Which of the crystals of two elements has the wanted maximum lasting d-shell moment?

Using w2dynamics 1.1.5 on the bands of Quantum ESPRESSO 7.5 with PBEsol+DMFT, candidates from 13 crystals of two elements are calculated one by one until the maximum lasting d-shell moment matches 1.72 μB within 0.10 μB. Before these calculations, the structures had been relaxed with another method, PBEsol. DMFT describes the paramagnet at 600 K. Earlier calculations give the maximum instantaneous d-shell moment of each candidate, listed in the table below.

| candidate | structure | max. instantaneous moment of a d shell (μB) |
|---|---|---|
| TiPd | P2_1/m | 1.7 |
| VAg2 | Immm | 3.1 |
| Co7Pt | Fm-3m | 1.7 |
| Hf8Cr | I4/mmm | 2.1 |
| MnFe | R-3m | 2.1 |
| Fe5B2 | C2/c | 2.1 |
| Ti3Sn | Pm-3n | 1.7 |
| NiAg | P4/mmm | 1.0 |
| HfMo2 | cubic Laves | 1.8 |
| Fe3N | P-6m2 | 2.2 |
| FeCo3 | Cu3Au type | 2.4 |
| CrS | NiAs type | 3.2 |
| ZnNi3 | Cu3Au type | 1.0 |

Earlier results for crystals of two elements show that those with a larger maximum instantaneous d-shell moment mostly have a larger maximum lasting d-shell moment, and this guides the choice. As a first candidate, MnFe gives 0.66 μB. That is too low, so the next candidate should have a larger maximum instantaneous d-shell moment: CrS, with 3.2 μB. It gives 2.86 μB. A straight line through the last two results puts the target at a maximum instantaneous d-shell moment of about 2.6 μB. Among the candidates left, FeCo3 comes nearest (2.4 μB), and it gives 1.77 μB. The search among the candidates therefore ends with this crystal, whose result lies within the tolerance.